# Finding the biaxial strain in the (111) plane that gives Cu3AsS4 (P-43m) the wanted in-plane stress

The aim is to locate the biaxial strain in the (111) plane for which Cu3AsS4 (P-43m) has an in-plane stress of 1.6 GPa, accurate to 0.3 GPa, and UPET calculations at the PET-MAD-S 1.6 level serve this purpose. Calculations are available only at -2, -1, +1 and +2 %, so the answer has to be drawn from these settings.

A calculation at -1 % provides the starting value of -1.5 GPa. The result so far was too low, and since more stretching needs more tensile stress, the next run used +2 %, which gave 2.9 GPa. The last two results, joined by a straight line, point to a setting of about +1.1 %. The nearest one, +1 %, gives 1.5 GPa. This lies within the tolerance, and the search ended there.